At which share of In replaced by Y does the formation energy of AlGa3In4N8 (Pm) reach -0.548 eV/atom, within 0.030 eV/atom? This was determined by LDA calculations in CP2K. Runs can be carried out at 0, 25, 50 and 75 % and at no other settings.

The value obtained at 50 %, the starting point, is -0.912 eV/atom.

This is below the target. Since a single run does not show which direction to take, a second run is made at 0 %, giving -0.558 eV/atom. The tolerance is satisfied with this run, which concludes the search after two runs.